To find the share of Zn replaced by Be at which ZnSe (zinc blende) had a mean nearest-neighbour distance of 2.3161 Å, within 0.0100 Å, a series of PET-OMAD-S calculations was run in UPET 0.3.1. Only the settings 0, 25, 50, 75 and 100 % were available for the runs.

At 50 %, the first run gave 2.2937 Å.
Too low a value had been obtained, and with only one run the direction was unclear. At 75 %, the second run gave 2.2617 Å.
A linear estimate from the last two runs put the target at about 32 %, so the next run was made at the nearest available setting, 25 %. It gave 2.3219 Å.
Since this fell within the tolerance, the search stopped after three runs.